# MgCuSb (half-Heusler): finding the biaxial strain in the (001) plane for a given density

Which biaxial strain in the (001) plane gives MgCuSb (half-Heusler) a density of 5.89 g/cm³, within 0.01 g/cm³? Runs with PBEsol in VASP 6.6.1 settle this. Restrict the search to -1.5, -0.75, 0, +0.75 and +1.5 %, since these are the only settings at which runs can be carried out.

The first run, at 0 %, gives 5.94 g/cm³. The value so far is too high. Since stretching a crystal usually lowers its density, the next setting to try is +0.75 %, which gives 5.89 g/cm³. That is close enough to the target, so we stop here.